Which of 12 crystals that contain phosphorus has a minimum direct gap of 1.24 eV within 0.08 eV? To answer this, candidates were calculated one after another using HSE06 as implemented in VASP. The crystal structures had previously been relaxed with PBE.

The candidates and their known mean atomic mass are as follows.

```
candidate     structure  mean atomic mass (u)
Na6BiP            P-6m2                  47.2
LiP5             Pna2_1                  27.0
Al2PN             P-4m2                  24.7
Al5Sb2P3            R3m                  47.1
TaV2PO10             Pm                  33.8
Al5As4P             R3m                  46.6
Al2SbP              R3m                  51.7
Ca3PI3            Pm-3m                  76.0
BP          zinc blende                  20.9
Ga2In2AsP3          R3m                  67.1
AlGaPN           Pmc2_1                  35.4
NaSnP            P6_3mc                  57.6
```

Earlier results for crystals that contain phosphorus show that those with a higher mean atomic mass mostly have a smaller minimum direct gap, and this trend was used to guide the choice of candidates.

Starting with AlGaPN, the calculated minimum direct gap is 1.61 eV. This is too high, so a crystal with a higher mean atomic mass was chosen next: Al5Sb2P3, with a mean atomic mass of 47.1 u. It gives 1.23 eV. This is the crystal sought, identified after two runs.